## Dependence of the minimum direct gap of AlInO3 (R-3c) on biaxial strain in the (0001) plane

This section determines the biaxial strain in the (0001) plane at which the minimum direct gap of AlInO3 (R-3c) reaches 1.978 eV, within 0.020 eV, using PBE+D4 calculations in CP2K. Before these calculations, the structures had been relaxed using PBE. Runs can be carried out at -1, 0, +1 and +2 %, and at no other setting.

The search begins at -1 %, where the result is 2.053 eV. The value from the first run, made at the end of the available range, is too high. The search accordingly moves to the settings that remain on one side, beginning with +1 %, which gives 1.829 eV.

Following a straight line through the two latest results leads to about -0.3 %. The nearest setting, 0 %, produces 1.970 eV. This value lies within the tolerance of the target, so the search stops here.

All runs described above appear in the table below, in the order of their execution.

| strain (%) | minimum direct gap (eV) |
|---|---|
| -1 | 2.053 |
| 1 | 1.829 |
| 0 | 1.970 |